The task: among 12 crystals of three elements, find one whose effective electron mass is 0.382 mₑ, within 0.020 mₑ. We run r2SCAN in GPAW for one crystal at a time.

Here is the minimum direct gap of each candidate, as found in earlier calculations.

| candidate | structure | minimum direct gap (eV) |
|---|---|---|
| Al2BAs3 | P3m1 | 0.50 |
| K5CuSe3 | P-62m | 0.93 |
| CsSrH3 | cubic perovskite | 3.27 |
| ZnCd2S3 | I-4m2 | 1.74 |
| Na4Br3Cl | Pm-3m | 5.19 |
| Si2SnN4 | Imma | 2.34 |
| NaBiF6 | R-3 | 4.01 |
| SnSiO4 | P-6m2 | 3.60 |
| Mg4IBr7 | Cm | 3.71 |
| InAgO2 | R-3m | 1.50 |
| CaZnO2 | R3m | 2.04 |
| RbNbN2 | R-3m | 1.56 |

Among crystals of three elements, a larger minimum direct gap mostly goes with a larger effective electron mass, according to earlier results. That helps us pick the next candidate.

First up is CaZnO2, with an effective electron mass of 0.288 mₑ.

That is too low. So next we pick a crystal with a larger minimum direct gap: CsSrH3, at 3.27 eV. It gives 0.468 mₑ.

A straight line through the last two results puts the target at a minimum direct gap of about 2.68 eV. Of the crystals left, Si2SnN4 comes nearest, at 2.34 eV. It gives 0.369 mₑ.

So the search ends here, after three runs. This is the crystal we wanted.